Finding the strain along [010] under uniaxial stress that gives ZrHfNi4Si4 (Cmmm) a set uniaxial stress

At which strain along [010] under uniaxial stress does ZrHfNi4Si4 (Cmmm) reach a uniaxial stress of −0.6 GPa, within 0.1 GPa? PET-OMat-S calculations in UPET 0.3.1 answer this. Only the settings -1, -0.5, +0.5 and +1 % are available for runs.

The first run, at +0.5 %, gives 0.3 GPa.

More stretching needs more tensile stress. With the value too high, the search moves to −1 %, which gives −1.3 GPa.

A straight line through the last two runs reaches the target near −0.34 %. The nearest available setting, −0.5 %, gives −0.6 GPa.

This matches −0.6 GPa within the tolerance. The search ends after three runs.